### Volume per atom of SnSe (Pnma) as a function of strain along [100] under uniaxial stress

At which strain along [100] under uniaxial stress does the volume per atom of SnSe (Pnma) equal 27.410 Å³, within 0.010 Å³? rev-vdW-DF2 calculations in VASP are used to answer this. Runs are available at 0, +0.5, +1 and +1.5 % and at no intermediate or further settings.

The first calculation is done at 0 % and gives 27.233 Å³. Because stretching a crystal usually gives it more volume, a value that is too low indicates which side to search. The next setting was +0.5 %, and the result was 27.325 Å³. The straight line through the two most recent results crosses the target at about +0.96 %. At +1 %, the nearest setting available, the result is 27.415 Å³. This meets the target within the tolerance. The search stops here, with three runs made in total.